LuYO3 (R32): the biaxial strain in the (11-20) plane that gives a strain normal to the plane of 1.0 % within 0.2 % is sought. Each run uses SevenNet-0 in SevenNet. Only -2, -1, +1 and +2 % are open for calculation.

First run at +1 % gives −0.9 %. Current result: too low. Because a crystal that is stretched in a plane usually gets thinner across it, −1 % is the setting to try next. The run gives 0.9 %. This is within tolerance of the target, so the search ends.